# Finding the pressure at which CsPbI3 (cubic perovskite) reaches a given band gap

Using ABINIT and PBEsol, we sought the pressure at which the band gap of CsPbI3 (cubic perovskite) comes to 0.84 eV, with a tolerance of 0.03 eV. We can run at 0, 1, 2 and 4 GPa and at no other setting.

Starting at 4 GPa, we obtain 0.55 eV.

With the first run at an extreme setting and its value too low, the search can only continue to one side. 2 GPa gives 0.85 eV.

The target, 0.84 eV, is met within tolerance, and the search ends.

Between the runs, an interpolation puts exactly 0.84 eV near 2.07 GPa.